For BaCl2 (Pnma), which thickness of a film with (001) faces gives a band gap of 5.239 eV within 0.030 eV? Calculations with PBEsol+D3 in PySCF answer this. The crystal structures were relaxed beforehand with r2SCAN. Runs are possible at 4.7, 9.4, 14 and 18.7 Å only.

Start at 14 Å. Result: 5.168 eV. Below target. We try 9.4 Å to learn which way to move. It gives 5.245 eV. That meets the target of 5.239 eV within the tolerance. No further runs are needed.